## Setting the mean nearest-neighbour distance of Hf2WSiC4 (P3m1) by adjusting the pressure

This search targets a mean nearest-neighbour distance of 1.990 Å (within 0.001 Å) for Hf2WSiC4 (P3m1) by varying the pressure. All runs use r2SCAN in VASP 6.6.1. For this question I was limited to 0, 2, 4 and 6 GPa.

At 0 GPa, the first calculation yields 2.002 Å.

At this point my result was too high. It is known that pressure usually brings the atoms closer together, so the next setting I chose was 2 GPa, and it yielded 1.996 Å.

The last two runs, joined by a straight line, put the target at roughly 4.0 GPa. At 4 GPa, the nearest available setting, I find 1.990 Å.

The result agrees with 1.990 Å within the tolerance, which concluded the search. In total I made three runs.